Selecting among crystals with the zinc-blende structure by their elastic constant C11

Among 10 crystals with the zinc-blende structure, we look for one with an elastic constant C11 of 46.12 GPa, within 5.00 GPa, calculating the elastic constant C11 with SevenNet-l3i5 in SevenNet for one candidate at a time.

The following table collects the mean nearest-neighbour distance for each candidate, as obtained in earlier calculations.

| candidate | mean nearest-neighbour distance (Å) |
|---|---|
| SnC | 2.204 |
| TaC | 2.094 |
| InSb | 2.877 |
| GaAs | 2.491 |
| CdO | 2.233 |
| ZnSe | 2.486 |
| InN | 2.191 |
| InP | 2.579 |
| CdTe | 2.869 |
| InAs | 2.681 |

Among crystals with the zinc-blende structure, a larger mean nearest-neighbour distance has mostly gone together with a lower elastic constant C11 in earlier results. This trend guides which candidate we try next. Calculating InN first, we find an elastic constant C11 of 160.19 GPa. The value lies above the target, so we move to InP, whose larger mean nearest-neighbour distance of 2.579 Å should help. It gives 106.57 GPa. To bring the result down, we pick a crystal with a larger mean nearest-neighbour distance, namely CdTe (2.869 Å), and obtain 44.73 GPa. That result lies within the tolerance, which makes this crystal the one sought. The search took three runs in total.